**Locating the pressure that gives SrBi2O6 (P-31m) a chosen effective hole mass**

For SrBi2O6 (P-31m), the question is which pressure gives an effective hole mass of 3.645 mₑ, to within 0.030 mₑ. It is answered with r2SCAN calculations in VASP. The available settings are limited to 0, 2.5, 5 and 7.5 GPa.

A first run at 0 GPa yields 3.846 mₑ. Too high at the first, end-of-range setting. That leaves settings on one side only. The next, 5 GPa, gives 3.465 mₑ. The straight line through the two most recent runs meets the target at about 2.6 GPa. At 2.5 GPa, the nearest setting, the result is 3.637 mₑ. That meets the target of 3.645 mₑ within the tolerance, and the search stops after three runs.